# Tuning the mean nearest-neighbour distance of NaLiBrCl (R3m) through the biaxial strain in the (0001) plane

This search concerns NaLiBrCl (R3m). We want its mean nearest-neighbour distance to come to 2.6997 Å, within 0.0040 Å, by choosing the biaxial strain in the (0001) plane. Each setting is calculated with PET-OMat-S in UPET 0.3.1. Only a fixed set of settings is available. These are -3, -1.5, 0, +1.5 and +3 %.

At 0 %, the first run gives 2.7422 Å. Our value is too high. It is known that stretching a crystal usually moves its atoms apart. This points to −1.5 % as the next setting. With −1.5 %, the value is 2.7218 Å.

By a straight line through the last two points, the target lies at about −3.1 %. We run at −3 %, the nearest setting. This gives 2.7005 Å. This result matches 2.6997 Å within the tolerance. So the search is complete.